For KLaZr2O6 (I-42m), the biaxial strain in the (001) plane is sought at which the density equals 5.385 g/cm³, within 0.010 g/cm³. Calculations with SevenNet-l3i5, carried out in SevenNet, provide the answer. Calculations can be performed only at the following settings: -3.6, -2.4, -1.2 and 0 %.

The search begins at 0 %, where the value obtained is 5.295 g/cm³. The value obtained so far is too low. Since stretching a crystal usually lowers its density, the next run is made at -1.2 %, which gives 5.380 g/cm³. It agrees with the target of 5.385 g/cm³ within the tolerance, which concludes the search.